This search looks for the share of Sr replaced by Ba that gives SrO2 (Cmcm) a lattice parameter c of 4.89 Å. The tolerance is 0.01 Å. Each run uses r2SCAN in the unnamed code. Only 0, 6.25, 12.5 and 25 % can be used. Other settings are not available for runs.

A first calculation at 12.5 % gives 4.94 Å. The value is above the target. One run does not show which way to go. So a second run is made at 6.25 %, giving 4.92 Å. The target is still ahead in the same direction. The next setting is 0 %. It yields 4.89 Å. The target is met. The search ends here, after three runs.